Calculations with PBE in VASP are used to find the pressure for which Nb2Ru9Mo (P4/mmm) attains a mean nearest-neighbour distance of 2.7040 Å, to within 0.0009 Å. The settings considered here are restricted to 0, 2, 4 and 6 GPa.

An initial run is made at 0 GPa and results in 2.7211 Å. It is known that pressure usually brings the atoms closer together. With the current value too high, the calculation was therefore repeated at 2 GPa, which yielded 2.7152 Å. A linear estimate from the last two runs places the target near 5.8 GPa. The closest setting available is 6 GPa, and it yields 2.7038 Å. With 2.7038 Å at 6 GPa, the target is met within the tolerance.